Which of 9 crystals of space group Pm that contain silicon has a density of states at the Fermi level of 0.133 states/eV per atom, to within 0.007 states/eV per atom? Candidates are calculated one after another with r2SCAN in the unnamed code. The structural parameters on which these values rest were obtained in an earlier relaxation with PBE.

For all candidates, the mean atomic mass is available in advance, as shown below.

\begin{tabular}{lr}
\hline
candidate & mean atomic mass (u) \\
\hline
PdPtIr2Si4 & 100 \\
PtIr3Si3Ge & 116 \\
Co3PtSi3Ge & 66 \\
PdPtSiGe & 101 \\
CoPtSiGe & 89 \\
Ni2PdPtSi4 & 66 \\
NiPtSiGe & 89 \\
Ni3PtSi3Ge & 66 \\
Ti3PtSi3Ge & 62 \\
\hline
\end{tabular}

Among crystals of space group Pm that contain silicon, earlier results indicate that a higher mean atomic mass mostly goes with a lower density of states at the Fermi level. The choice of candidates follows this trend.

The search begins with Ni3PtSi3Ge, for which the calculated density of states at the Fermi level is 0.289 states/eV per atom. That is too high, so the next candidate has a higher mean atomic mass: CoPtSiGe, at 89 u. It gives 0.174 states/eV per atom. A linear estimate from the two most recent results places the target near a mean atomic mass of 97 u. The closest remaining candidate is PdPtIr2Si4 (100 u), which yields 0.132 states/eV per atom. This is close enough to the target of 0.133 states/eV per atom, and the search concludes with this crystal after three runs.